Task: find which of 14 crystals that contain cobalt has a volume per atom of 10.2 Å³, within 0.4 Å³. Volume per atom calculated one candidate at a time with PBE in VASP.

Mean atomic mass of each candidate, already known:

```
candidate              mean atomic mass (u)
MnCoSb (half-Heusler)                 78.54
Dy4Ga16Co3 (P4/mmm)                   84.45
CoNiPd2 (Cm)                          82.62
CoPd3Te2SeS (P3m1)                    93.05
TaNb3Co8 (R3m)                        77.59
Lu2Mn3Co4C3 (P6/mmm)                  65.54
Na3CoO3 (I-43m)                       25.13
ScCo6As4 (P-6m2)                      63.48
Ti6Be15Co8 (Fm-3m)                    30.82
Sr2CoWS6 (Fm-3m)                      61.04
CoMo8Si2Sb4 (I-42m)                   91.32
VAlCoCu (P4mm)                        50.10
InCo22B6 (Fm-3m)                      50.90
Ho2In8Co (P4/mmm)                    118.85
```

Previous results for crystals that contain cobalt: higher mean atomic mass, mostly larger volume per atom. Used to order the candidates. Began with Dy4Ga16Co3, which gives 17.5 Å³. Too high, so the search moves to a lower mean atomic mass. Ti6Be15Co8, with 30.82 u, gives 10.3 Å³. Accepted as the crystal looked for. Total: two runs.